We look for a crystal with a net spin moment per atom of 1.4 μB, allowing 0.1 μB. There are 8 candidates, all crystals that contain cobalt. The calculations use PBEsol in SIESTA, one candidate at a time.

Earlier calculations provide the volume per atom. The table shows it for each candidate.

| candidate | structure | volume per atom (Å³) |
|---|---|---|
| Ti4FeCoO8 | F-43m | 10.546 |
| CoPt | WC type | 13.079 |
| Mn2Co2N | Cmmm | 9.977 |
| CoNi2Sn2S2 | C2/m | 15.636 |
| CoCuAu | P3m1 | 13.386 |
| CoCu | C2/m | 10.861 |
| Co2CuRu | C2/m | 11.451 |
| MnCoSn4 | I422 | 18.610 |

The rule for crystals that contain cobalt is simple. A larger volume per atom mostly comes with a smaller net spin moment per atom. So volume per atom guides the search.

Start with Co2CuRu. The result is 0.7 μB.

The result is below the target. We pick a crystal with a smaller volume per atom. This is Mn2Co2N, at 9.977 Å³. It gives 1.3 μB.

This is the crystal we were looking for.